**Which of the crystals of space group I4/mmm has the wanted transverse speed of sound**

Which of 12 crystals of space group I4/mmm has a transverse speed of sound of 4.579 km/s, within 0.090 km/s? We calculate the transverse speed of sound one candidate at a time with PET-OMat-S in UPET. Earlier calculations give the volume per atom of each candidate, as the following table lists.

| candidate | volume per atom (Å³) |
|---|---|
| ThAl8Pd4 | 16.696 |
| Fe2NiPt5 | 14.327 |
| TaAl2Ag | 16.811 |
| Zr4HfTi2WN8 | 11.257 |
| HfTi2CN2 | 10.687 |
| NiAuSn | 17.858 |
| Fe2PdPt5 | 14.847 |
| CrCo2 | 10.724 |
| Zr4CN3 | 12.366 |
| TiGa5Fe2 | 14.401 |
| VCu8 | 12.159 |
| ZrCu2Si2 | 14.471 |

Earlier results for crystals of space group I4/mmm show that those with a larger volume per atom mostly have a lower transverse speed of sound. We use this to guide the choice. We start with ThAl8Pd4, which gives 3.109 km/s. Since the value is too low, we choose Zr4CN3, with a smaller volume per atom of 12.366 Å³, and obtain 4.581 km/s. That matches the target 4.579 km/s within the tolerance, and the search stops at this crystal after two runs.